Matching a set value of formation energy in a screen of crystals of four elements

The question addressed was which of 10 crystals of four elements attains a formation energy of -0.7039 eV/atom, within 0.1000 eV/atom. The formation energy was calculated successively for single candidates, using TM with VASP 6.6.1. For each candidate, the mean nearest-neighbour distance was determined in earlier calculations. These values are listed in the following table.

\begin{tabular}{lr}
\hline
candidate & mean nearest-neighbour distance (Å) \\
\hline
MgTiGaIr (F-43m) & 2.68 \\
ZrHf3CN3 (Amm2) & 2.26 \\
MgHgPb2As4 (I-4) & 2.64 \\
AlCuHg2Se4 (I-4) & 2.46 \\
Ba2ScHfO6 (Fm-3m) & 2.25 \\
MgZrInIr (F-43m) & 2.84 \\
Hf2SiSnO8 (Immm) & 1.91 \\
Sc2AlInN4 (Cmmm) & 2.17 \\
Zn2GaCuS4 (I-42m) & 2.30 \\
Ba2ScZrO6 (Fm-3m) & 2.27 \\
\hline
\end{tabular}

For crystals of four elements, it was found earlier that the formation energy is mostly higher where the mean nearest-neighbour distance is larger. This trend is used in selecting candidates.

A first calculation for ZrHf3CN3 gave -1.7189 eV/atom.

Since the last result was too low, a candidate with a larger mean nearest-neighbour distance was taken. For AlCuHg2Se4 (2.46 Å), -0.3326 eV/atom was obtained.

A linear estimate from the last two results indicated a mean nearest-neighbour distance of about 2.41 Å. The nearest remaining candidate, Zn2GaCuS4 (2.30 Å), yielded -0.6669 eV/atom.

This crystal is therefore the one that was sought, and the search is ended.